Sought is the pressure at which TiH2 (I4/mmm) has a basal-plane Drude plasma energy of 3.15 eV, within 0.01 eV. Calculations with PBE in VASP are used. Results can be obtained at 0, 2.5, 5 and 7.5 GPa and at no intermediate or additional settings.

A first run is made at 0 GPa, giving 3.02 eV.
The opening run at the outermost setting gave too low a value. The search was accordingly continued on the only side left, with 5 GPa, for which 3.12 eV was obtained.
A linear estimate from the last two runs puts the target near 6.5 GPa. At 7.5 GPa, the closest setting available, 3.19 eV is obtained.
The search ends without a match. The results for 5 GPa and 7.5 GPa, which are adjacent settings, bracket 3.15 eV, yet both fall outside the tolerance. 5 GPa comes closest, at 3.12 eV. Linear interpolation places the target at roughly 6.1 GPa.

Listed below are all of the runs mentioned, in the order in which they were performed.

| pressure (GPa) | basal-plane Drude plasma energy (eV) |
|---|---|
| 0 | 3.02 |
| 5 | 3.12 |
| 7.5 | 3.19 |